## Finding the biaxial strain in the (001) plane that gives K2NaCl3 (I4/mmm) the wanted effective hole mass

The question addressed here is at which biaxial strain in the (001) plane the effective hole mass of K2NaCl3 (I4/mmm) reaches 1.82 mₑ, within 0.01 mₑ, and calculations with VASP at the PBE+D3(BJ) level are used to answer it. Calculations are available only at -3, -2, -1 and 0 %, so the answer has to be drawn from these settings.

The first run, at 0 %, gives 1.87 mₑ. A value that is too high at the very end of the range leaves only the settings on one side to be tried, and the search accordingly moved to -2 %, where the result was 1.77 mₑ. A straight line through the last two runs reaches the target at about -1.0 %, and the nearest available setting, -1 %, gives 1.82 mₑ. As this result falls within the tolerance around the target of 1.82 mₑ, the search stopped at this point.